This section determines, by calculation with HSE06 in VASP, the biaxial strain in the (001) plane that gives ZnS (zinc blende) a minimum direct gap of 3.506 eV to within 0.002 eV. Structural relaxation preceded the calculations and was carried out with PBEsol. At settings other than -2, -1, 0, +1 and +2 %, no runs could be done.

The search begins at 0 %, where the result is 3.493 eV.
This value is too low. Since a single run does not indicate in which direction to proceed, a second run is made at −1 %. It gives 3.502 eV.
The direction was correct, the step too small. Continuing to −2 % gives 3.507 eV.
The deviation from the target is now within the tolerance, and the search is concluded.